## Finding the share of Ti replaced by Hf that gives TiO2 (rutile) a chosen mean nearest-neighbour distance

Which share of Ti replaced by Hf gives TiO2 (rutile) a mean nearest-neighbour distance of 1.9495 Å, within 0.0060 Å? To find out, we calculate the mean nearest-neighbour distance with r2SCAN in the unnamed code at several settings. Only the settings 0, 25, 50, 75 and 100 % are open to calculation, and no values in between can be tried.

The search opens with a run at 50 %, which gives 1.9695 Å.
This is too high, and a single run does not tell us which way to go. A second run at 100 % gives 2.0874 Å.
The result moved the wrong way, so the next run is at 0 %, in the opposite direction. It gives 1.9479 Å.
This is within the tolerance, and the search ends here after three runs.
An exact value of 1.9495 Å would lie, by interpolation, at about 3.7 %.

The following table summarizes each run described so far, keeping the order in which they were made.

| share replaced (%) | mean nearest-neighbour distance (Å) |
|---|---|
| 50 | 1.9695 |
| 100 | 2.0874 |
| 0 | 1.9479 |